# Target effective electron mass search in crystals that contain gallium

Sought here is a crystal among 13 crystals that contain gallium with an effective electron mass of 0.233 mₑ, within 0.007 mₑ. Values come from GLLB-SC in GPAW 26.7.0, one candidate at a time. Prior to these calculations, PBEsol was used to relax the structures.

From earlier calculations, each candidate has a known minimum direct gap:

| candidate | structure | minimum direct gap (eV) |
|---|---|---|
| GaAl3As4 | P-43m | 2.1 |
| Al3GaSb4 | P-43m | 1.1 |
| GaAgSe2 | I-42d | 1.0 |
| Ga2In2AsP3 | Pmm2 | 1.3 |
| Ga2InN3 | Cm | 1.6 |
| YScGaInN4 | P2/m | 0.9 |
| GaAlSb2 | R3m | 0.7 |
| Al4GaInSb6 | P3m1 | 0.7 |
| Ga3InO6 | R3 | 4.3 |
| YGaN2 | P3m1 | 2.4 |
| GaIn4AsP4 | Cm | 1.2 |
| GaP | zinc blende | 3.0 |
| Ga5SbAs2P2 | Cm | 1.1 |

For crystals that contain gallium, a larger minimum direct gap has mostly gone with a larger effective electron mass in earlier results. The choice is guided by that. A first calculation, for GaAl3As4, returns 0.157 mₑ. Below target, so the search moves to a larger minimum direct gap: GaP at 3.0 eV gives 0.316 mₑ. Drawing a straight line through the last two points suggests a minimum direct gap of roughly 2.5 eV, so YGaN2 (2.4 eV) is next. It gives 0.181 mₑ. After three runs, the search ends with no crystal found. The rule behind the search, together with the results obtained, places the wanted minimum direct gap between 2.4 eV and 3.0 eV. None of the remaining untried candidates lies there. Closest: YGaN2, with 0.181 mₑ.